At which biaxial strain in the (010) plane does the strain normal to the plane of TiWO5 (Pmn2_1) reach -0.4 %, within 0.1 %? Calculations with PBE in CP2K answer this. The choice of setting is limited to -1, -0.5, +0.5 and +1 %.

Start at -0.5 %. The result is 0.4 %. So far the value is too high. Since a crystal that is stretched in a plane usually gets thinner across it, we move to +0.5 %. The result is -0.4 %. The value lies within the tolerance, so we stop.